At which biaxial strain in the (001) plane does the minimum direct gap of GaAlN2 (Pmn2_1) reach 3.97 eV, within 0.01 eV? Calculations with HSE06@PBE in GPAW 26.7.0 answer this. A separate relaxation with PBE gave the crystal structures used here. The calculations can be done at -0.8, 0, +0.8 and +1.6 % only.

The search begins at 0 %, with a result of 4.03 eV.

The value is too high. A single run gives no direction, so we try -0.8 %. The result is 4.10 eV.

A linear estimate from the last two runs points to about +0.69 %. We run the closest setting, +0.8 %, and get 3.96 eV.

This is close enough to the target of 3.97 eV. The search stops here.

The runs are collected below in the order in which they were done.

```
strain (%)  minimum direct gap (eV)
0                              4.03
-0.8                           4.10
0.8                            3.96
```